### Finding the pressure at which RbZr2InO6 (I-42m) has the desired lattice parameter c

The aim is to find the pressure at which the lattice parameter c of RbZr2InO6 (I-42m) comes to 8.2896 Å, within 0.0020 Å. Calculations with PBE in VASP are used for this. Calculations are possible at 0, 2, 4 and 6 GPa and at no other settings.

The search begins at 0 GPa, with a result of 8.3184 Å. It is known that pressure usually shortens the lattice parameters. With the current value too high, this points to 2 GPa as the next setting, which gives 8.3043 Å. A straight line through the last two runs reaches the target at about 4.1 GPa. The nearest setting available is 4 GPa, which gives 8.2904 Å. The target is 8.2896 Å, and this result falls within the tolerance. The search ends after three runs.